The question is which of 13 crystals that contain oxygen has a density of 6.654 g/cm³, to within 0.200 g/cm³. We answer it with LDA calculations in GPAW, one candidate at a time.

The table below lists the mean atomic mass of each candidate, which is known beforehand.

```
candidate,structure,mean atomic mass (u)
LiIO3,P6_3,36.4
HfAl2CdO6,P-3m1,44.1
Bi2TeO2,I4/mmm,115.5
TaAlO4,P-4m2,45.3
BaTaO3,cubic perovskite,73.3
CdO,wurtzite,64.2
Sr2TiMnO6,P4/mmm,37.4
CuPbO2,P4/mmm,75.7
ScFeAsO,P4/nmm,47.9
SiGe3O8,R-3,31.2
Ca2TaGaO6,I4/m,42.7
ScInSeO2,P2/m,54.1
Ba2TaAlO6,Fm-3m,57.9
```

In earlier results for crystals that contain oxygen, the density is mostly higher where the mean atomic mass is higher. This guides which candidate we examine next.

1. The search begins with Ba2TaAlO6, which yields 7.837 g/cm³.
2. Since the result is too high, the next candidate has a lower mean atomic mass. For Ca2TaGaO6 (42.7 u), we obtain 6.301 g/cm³.
3. A linear estimate from the last two points suggests a mean atomic mass near 46.2 u. The closest remaining candidate is TaAlO4, at 45.3 u, giving 7.936 g/cm³.
4. This is too high, so we turn to a crystal with a lower mean atomic mass: HfAl2CdO6, with 44.1 u, gives 6.733 g/cm³.

This crystal is the one sought, and the search ends.